We search for the number of layers that brings the band gap of GaSe (P6_3/mmc) to 1.461 eV within 0.050 eV, using PBEsol+D3(BJ)+SOC in GPAW. Before these runs, PBE+D3(BJ) relaxes each crystal structure. The setup permits calculations at 1, 2, 3 and 4 layers and at no other settings.

At 1 layer, the first run yields 1.978 eV.

The search opens at the extreme end of the range, and the result there is too high. That leaves settings on one side only. We run 2 layers next and obtain 1.444 eV.

The result lies within the tolerance, which ends the search after two runs.